The question is at which biaxial strain in its plane the effective electron mass of MoTe2 (single layer) comes to 0.51 mₑ, within 0.01 mₑ. It was answered by calculations with LDA using FLEUR. Relaxation of the crystal structures had been carried out with PBE before these calculations. Calculations can be performed only at the following settings: -1, -0.5, 0, +0.5 and +1 %.

At 0 %, the first calculation yielded 0.55 mₑ. As the value was too high and the direction of change was not yet known, a second run was made at -1 %. It gave 0.60 mₑ.

According to a straight line through the two latest results, the target lies at about +0.80 %. At +1 %, the nearest possible setting, 0.51 mₑ was obtained. This lies within the tolerance, and the search was ended after three runs.